The question is at what pressure the density of WP2 (C2/m) equals 9.28 g/cm³, give or take 0.02 g/cm³. Each run is a PET-OMat-S calculation in UPET 0.3.1. The available settings are 0, 1.5, 3, 4.5 and 6 GPa, and no others.

At 4.5 GPa, the result is 9.36 g/cm³. We are too high at the moment. Since pressure raises the density, 1.5 GPa is the sensible next step. It comes out at 9.20 g/cm³.

The last two runs, joined by a straight line, point to about 3.0 GPa. So the next run is at 3 GPa, the nearest setting available, and it gives 9.28 g/cm³. This meets the target, and we stop.